Searching crystals that contain iodine for a given Young's modulus

I searched 8 crystals that contain iodine for a Young's modulus of 32 GPa, with a tolerance of 1 GPa, calculating one candidate at a time with PET-OMAD-S in UPET.

The table below lists the volume per atom of every candidate, as known from earlier calculations.

```
candidate	volume per atom (Å³)
Rb3I2Br (P4/mmm)	38.720
ScSnSe2I (I-4m2)	32.362
CsSnI2Cl (P4/mmm)	41.382
Sr4IBr7 (Cm)	37.566
Ag3AuHg4Te4I4 (Pm)	33.242
Li4HI3 (Pm-3m)	23.316
Cs3RbI4 (Pm-3m)	54.000
Cs2InAuI6 (P4/mmm)	39.591
```

For crystals that contain iodine, earlier results show that those with a larger volume per atom mostly have a lower Young's modulus, so I used that to guide the choice.

I started with Cs3RbI4, which gives 11 GPa.

That is too low. The next candidate has a smaller volume per atom. It is Ag3AuHg4Te4I4, at 33.242 Å³, and it gives 19 GPa.

To bring the value up, Li4HI3 is chosen for its smaller volume per atom (23.316 Å³). Result: 36 GPa.

Since the value is too high, the next choice is ScSnSe2I, whose volume per atom is larger at 32.362 Å³. The result is 27 GPa.

Going through my results again, the search rule says the crystal I want should have a volume per atom somewhere from 23.316 Å³ to 32.362 Å³. I checked the candidates I haven't run yet, and none of them lands there. The closest value I have is 36 GPa, for Li4HI3, so I'll leave the search at that.